**Finding the thickness of a film with (11-20) faces that gives Zn4Se3S (R3m) a chosen minimum direct gap**

For Zn4Se3S (R3m), we search for the thickness of a film with (11-20) faces that brings the minimum direct gap to 2.03 eV, accepting any result within 0.02 eV. All runs use PBEsol in VASP. Runs are available at 3.9, 5.9, 7.9 and 9.8 Å and at no other settings.

A first calculation at 3.9 Å returns 2.54 eV. With the first run at a limit of the range and its value too high, the remaining choices all lie on one side. The run at 7.9 Å yields 2.04 eV. The result is close enough to the target of 2.03 eV, and no further runs are needed.